Among 8 crystals that contain silicon, one with a maximum zone-centre phonon frequency without LO shift of 756.01 cm⁻¹ to within 20.00 cm⁻¹ was sought. Candidates were calculated one at a time with GFN1-xTB in tblite 0.8.0. For each candidate, the known mean atomic mass is given in the following table.

```
candidate    structure  mean atomic mass (u)
SiC11            P-6m2                  13.4
Si5Ge7Sn2         Imm2                  63.3
SiGe4Sn5            Cm                  91.2
HfSi3C4           Amm2                  38.8
SiSn       zinc blende                  73.4
Si3Ge4Sn          Pmm2                  61.7
Si2PbN4           Imma                  45.6
HfSi5N8           R-3m                  30.8
```

The choice of candidates was guided by earlier results for crystals that contain silicon, in which those with a higher mean atomic mass mostly show a lower maximum zone-centre phonon frequency without LO shift. The search opens with Si3Ge4Sn, whose maximum zone-centre phonon frequency without LO shift comes out at 342.68 cm⁻¹. Since the value is below the target, the next choice is Si2PbN4, whose mean atomic mass is lower at 45.6 u. The result is 721.11 cm⁻¹. A straight line through the last two results puts the target at a mean atomic mass of about 44.1 u. Of the remaining candidates, HfSi3C4 comes nearest (38.8 u) and gives 767.69 cm⁻¹. This crystal is therefore the one sought, and the search ends here.